The question here is which of 14 crystals that contain cobalt has a band gap on the k-point mesh of 1.35 eV, to within 0.10 eV. We calculate the band gap on the k-point mesh for one candidate at a time with PBE+U in VASP. A gap below 0.1 eV counts as zero.

Earlier calculations provide the formation energy for every candidate, shown here.

```
candidate            formation energy (eV/atom)
Co11CuO16 (P2/m)                          −1.34
Cr4Co3AgO12 (Im-3)                        −1.65
CaLaCo3O7 (P2_1)                          −2.17
CaCo3Sn4O12 (Im-3)                        −1.94
Cs4Co2O5 (C2/c)                           −1.50
Sr4Co6WO16 (Fmm2)                         −2.05
LiCo2BiO4 (P4/nmm)                        −1.50
Ba4Co6SeO16 (Fmm2)                        −1.94
RbCoAs3O9 (P1)                            −1.71
Y4CoO7 (P-1)                              −3.50
LuCo6AgO8 (R-3)                           −1.42
Nb2Co2Ni2O9 (P-3c1)                       −2.10
RbTiCoF7 (Cmcm)                           −3.19
Co3Sb4O6F6 (I-43m)                        −2.03
```

For crystals that contain cobalt, previous results suggest that the band gap on the k-point mesh is usually smaller when the formation energy is higher. This steers the search.

The search begins with Sr4Co6WO16, giving 1.24 eV. Too low, then, so we look for a lower formation energy and pick CaLaCo3O7 (−2.17 eV/atom). The result is 1.29 eV. That makes this the crystal we were after, and the search is complete.